Choosing the biaxial strain in the (001) plane at which CdSn2O5 (Cmcm) attains a required density

This section looks for the biaxial strain in the (001) plane at which the density of CdSn2O5 (Cmcm) comes to 6.367 g/cm³ (to within 0.010 g/cm³). The calculations use PET-OMat-S in UPET. Runs are possible at -4.5, -3, -1.5 and 0 % and at no other settings.

Starting at 0 %, we obtain 6.063 g/cm³. So far the result is too low. Given that stretching a crystal usually lowers its density, the setting on the side indicated is -3 %, and it yields 6.265 g/cm³. Drawing a straight line through the last two results, we expect the target at about -4.5 %. The nearest setting we can use is -4.5 %. It gives 6.362 g/cm³. That is close enough to the target to count, and the search ends here.